On the pressure required for a given mean nearest-neighbour distance of Sc3Al2InN6 (P3m1)

This problem asks for the pressure that brings the mean nearest-neighbour distance of Sc3Al2InN6 (P3m1) to 2.1482 Å, within 0.0010 Å. Each run is a PBEsol calculation in the unnamed code. A run may be performed at each of the settings 0, 2, 4, 6 and 8 GPa, but at no other setting.

The first run, at 0 GPa, gives 2.1667 Å. The current value is too high. It is known that pressure usually brings the atoms closer together, so the search continues with 2 GPa, which yields 2.1602 Å. A linear estimate from the last two results places the target at about 5.7 GPa. The closest setting available, 6 GPa, gives 2.1480 Å. This result is acceptable within the tolerance, which ends the search.